We want to find the share of Sn replaced by Fe at which Sn (diamond) has a lattice parameter a of 6.364 Å, give or take 0.009 Å. The runs use PBEsol in the unnamed code. The choice is limited to 0, 3.12, 6.25 and 12.5 %. Runs at other settings are not possible.

A first run at 0 % yields 6.541 Å.
Because the first run already sat at the end of the range and came out too high, every remaining setting lies on one side of it. We therefore continued with 6.25 % and obtained 6.450 Å.
The last two points, joined by a straight line, suggest about 12.2 %. We take the nearest available setting, 12.5 %, which gives 6.360 Å.
That is close enough to the target of 6.364 Å, and the search stops after three runs.